The task is to find the strain along [010] under uniaxial stress that gives InAlN2 (Pna2_1) a mean nearest-neighbour distance of 1.9601 Å, to within 0.0005 Å. The runs use r2SCAN in VASP 6.6.1. Calculations are available only at the following settings: -1, 0, +1 and +2 %.

The search begins at 0 %, with a result of 1.9535 Å. The value so far is too low. Since stretching a crystal usually moves its atoms apart, the next run moves to +1 %, which gives 1.9572 Å. Drawing a straight line through the last two results puts the target near +1.8 %. At the nearest setting, +2 %, the result is 1.9602 Å. The search is complete, since the result now meets the target of 1.9601 Å within the tolerance. It used three runs.